Among 15 films with (10-10) faces, which one reaches an ionisation energy of 4.838 eV within 0.200 eV? PBEsol calculations in GPAW test one candidate at a time.

The following table lists the band gap for every candidate, taken from earlier calculations.

\begin{tabular}{lrrr}
\hline
candidate & crystal structure & film & band gap (eV) \\
\hline
KAgBr2(10-10) & P-3m1 & 7.3 Å & 2.23 \\
CdSe(10-10) & wurtzite & 18.6 Å & 0.91 \\
CdTe(10-10) & wurtzite & 11.9 Å & 1.25 \\
Ca2PbF6(10-10) & P-3m1 & 10.3 Å & 4.62 \\
BaSr2O3(10-10) & P-3m1 & 12.8 Å & 0.60 \\
HgTe(10-10) & wurtzite & 8.0 Å & 0.70 \\
KSnAs(10-10) & P6\_3mc & 3.6 Å & 0.62 \\
ZrCdN2(10-10) & R-3m & 3.8 Å & 0.19 \\
AlP(10-10) & wurtzite & 10.0 Å & 1.74 \\
ZnO(10-10) & wurtzite & 11.2 Å & 0.86 \\
Ca2HN(10-10) & P-3m1 & 12.0 Å & 0.71 \\
HgSe(10-10) & P3\_121 & 6.1 Å & 0.81 \\
CrF3(10-10) & R-3c & 4.3 Å & 1.04 \\
CsMgCl3(10-10) & P6\_3/mmc & 6.2 Å & 5.13 \\
SiC(10-10) & P6\_3mc & 10.7 Å, H-capped & 2.45 \\
\hline
\end{tabular}

Among films with (10-10) faces, a larger band gap has mostly gone with a higher ionisation energy in earlier results, and the search uses this as a guide.

First comes Ca2PbF6(10-10). Its ionisation energy is 6.665 eV. The value is too high. With a smaller band gap of 2.45 eV, SiC(10-10) is next and gives 4.974 eV. Its result meets the target of 4.838 eV within the tolerance, and the search among the crystals ends.